Matching a prescribed Young's modulus within crystals of three elements

Which of 11 crystals of three elements has a Young's modulus of 134.7 GPa, to within 9.0 GPa? The Young's modulus is obtained candidate by candidate from r2SCAN calculations in the unnamed code.

The table below lists the volume per atom of each candidate, taken from earlier calculations.

| candidate | structure | volume per atom (Å³) |
|---|---|---|
| TiAlRu2 | Heusler | 13.86 |
| GaInO3 | R-3 | 11.13 |
| LuWO4 | Cmmm | 12.53 |
| Y3ScCu4 | Im-3m | 19.84 |
| YAlN2 | P-6m2 | 13.98 |
| TaNbC2 | P4/nmm | 11.18 |
| Ga3InO6 | R3 | 10.35 |
| MgTa2O6 | C2/m | 12.36 |
| LuB2C2 | P4/mbm | 9.69 |
| La3Te2S | I4/mmm | 31.48 |
| MnZnF6 | Fm-3m | 13.72 |

Earlier results for crystals of three elements show that those with a larger volume per atom mostly have a lower Young's modulus. This trend guides the choice of candidates. The initial calculation, for GaInO3, yields 214.0 GPa. As the result exceeds the target, the next candidate has a larger volume per atom. This is YAlN2, at 13.98 Å³, which gives 140.0 GPa. This crystal is therefore the one sought, and the search ends.